The goal: among 11 point defects in crystals that contain arsenic, find a defect formation energy of -0.311 eV. Within 0.070 eV is fine. The defect formation energy comes from PBE, run in GPAW, candidate by candidate.

First, the maximum shift of a host atom of each candidate. These come from earlier calculations.

```
candidate     crystal structure                                             defect  max. shift of a host atom (Å)
Al5As4P                     R3m                   P interstitial, cell of 31 atoms                           1.09
Ba3AlAs3                   Cmce        As vacancy (next to 1 Al), cell of 27 atoms                           0.16
Al2In4Sb3As3                 Cm        Sb vacancy (next to 4 In), cell of 23 atoms                           0.73
AlAs                   wurtzite                  As interstitial, cell of 37 atoms                           1.39
Cu6Hg3As4S12                 R3         As vacancy (site 2 of 2), cell of 24 atoms                           0.25
AlGa5As6                   C222        As vacancy (next to 4 Ga), cell of 23 atoms                           0.51
AlGa2As3                  I-4m2                Al-on-Ga antisite, cell of 54 atoms                           0.01
Ga4SbAs3                  P-43m                Ga-on-As antisite, cell of 32 atoms                           0.11
Al3In3As5P                 P3m1  As-on-In antisite (site 3 of 3), cell of 36 atoms                           0.09
Al3B3AsP5                  Pmm2          P vacancy (site 2 of 3), cell of 23 atoms                           0.45
AlInAs2                   P-4m2                  As interstitial, cell of 33 atoms                           1.34
```

In point defects in crystals that contain arsenic, earlier results link the two. A larger maximum shift of a host atom mostly means a higher defect formation energy. We let that steer the choice.

Start with the Sb vacancy in Al2In4Sb3As3. It comes out at 1.599 eV. Too high. So next we want a smaller maximum shift of a host atom. That's the Al-on-Ga antisite in AlGa2As3, at 0.01 Å. It gives -0.281 eV. That matches -0.311 eV. This is the one. It took two runs.